To find the share of Si replaced by C at which Si (P6_3/mmc) has a transverse speed of sound of 5.189 km/s within 0.040 km/s, runs at several settings are calculated with PBEsol in VASP 6.6.1. Calculations are available only at 0, 25, 50, 75 and 100 %.

The search begins at 100 %, which gives 12.270 km/s. At the first setting, which lies at the edge of the range, the value was too high. The search continues on the only side left, with 75 %, and the result is 8.891 km/s. The last two runs, joined by a straight line, point to about 48 %. The nearest setting on offer is 50 %. It gives 7.579 km/s. Drawing a straight line through the last two results puts the target near 4 %. The run is made at 0 %, the nearest available setting, and gives 5.105 km/s. The runs at 0 % and 50 % lie on either side of the target, so 25 %, between them, is tried. It gives 5.194 km/s. That is close enough to the target of 5.189 km/s, and the search stops here. To hit exactly 5.189 km/s, interpolation between the runs suggests a setting of about 23.6 %.